In this example, the question is which of 13 crystals of three elements has a transverse speed of sound of 2.82 km/s, within 0.10 km/s. We calculate the transverse speed of sound for one candidate at a time, using MACE-MPA-0 in MACE 0.3.16.

Before we start, let's look at the volume per atom of each candidate, as found in earlier calculations.

```
candidate     structure  volume per atom (Å³)
YAuSn      half-Heusler                 25.63
Al3InO6              Pm                 11.16
GaInS3              R-3                 20.67
LiPO2              R-3m                  9.69
In4SiPb             R3m                 28.29
Cs2TeSe2         Cmc2_1                 42.30
In2Ni3Au          P-3m1                 15.05
YTaW4             F-43m                 18.69
AlCo2W           P4/mmm                 12.29
VCrP2              Imm2                 12.73
Si2SnN4          P2_1/m                 12.60
TiTaMo2            P2/m                 16.39
Ti6NO2            P-31m                 12.25
```

What do earlier results for crystals of three elements tell us? Mostly, a larger volume per atom goes together with a lower transverse speed of sound, and we will let this guide the choice.

First on the list is TiTaMo2, which gives a transverse speed of sound of 2.53 km/s. Because the result is too low, we choose In2Ni3Au, whose volume per atom of 15.05 Å³ is smaller. Its result is 1.82 km/s. Contrary to expectation, In2Ni3Au moved the result away from the target. The volume per atom alone does not decide the outcome, and the search goes on. Because the result is too low, we choose Al3InO6, whose volume per atom of 11.16 Å³ is smaller. Its result is 2.85 km/s. That does it: Al3InO6 gives 2.85 km/s, within range of 2.82 km/s, after three runs.